## The share of Te replaced by Se at which NbTe2 (C2/m) reaches a target lattice parameter b

We look for the share of Te replaced by Se that brings the lattice parameter b of NbTe2 (C2/m) to 3.5493 Å within 0.0090 Å, calculating with PBE+D3(BJ) in GPAW. Within this protocol, a run can be made at each of 0, 16.7, 50, 83.3 and 100 %, and at no setting outside this list.

The first run, at 0 %, gives 3.5944 Å.
The value obtained at the extreme setting used first is too high. This leaves only the settings on one side to be examined, beginning with 50 %, for which the calculation gives 3.4770 Å.
From the last two results a linear estimate of 19 % follows. The nearest available setting to this is 16.7 %, which gives 3.5495 Å.
The result lies close enough to the target of 3.5493 Å, and the search stops after three runs.